## Searching crystals of space group R3m that contain sulfur for a given density

The search covers 15 crystals of space group R3m that contain sulfur. For each candidate, Quantum ESPRESSO calculates the density with rev-vdW-DF2. The target is 8.5 g/cm³, with a tolerance of 0.2 g/cm³. The table below gives the known mean atomic mass of each candidate.

```
candidate,mean atomic mass (u)
GeBi2Te3S,129.35
TaS2,81.69
Sc2GeTe2S2,68.84
HgSnS2,95.86
CdSnS2,73.81
Ga2SeS,62.62
WTeS,114.50
GaS,50.89
WSeS,98.29
Mo4Se7S,80.72
Ge4SnSeS4,61.64
ReMoS4,68.40
BiSbS3,85.38
SnPb4SeS4,115.47
HgPbS2,117.98
```

The choice of candidates is guided by earlier results for crystals of space group R3m that contain sulfur. In these, the density is mostly higher when the mean atomic mass is higher. Candidate one is Mo4Se7S. It yields 6.6 g/cm³. The value is too low. WTeS is calculated next, because its mean atomic mass of 114.50 u is higher. The result is 8.9 g/cm³. The target is lower than this result. The next choice is WSeS, whose mean atomic mass is lower, at 98.29 u. It gives 8.4 g/cm³. Its result matches the target of 8.5 g/cm³ within the tolerance. This crystal is the one sought.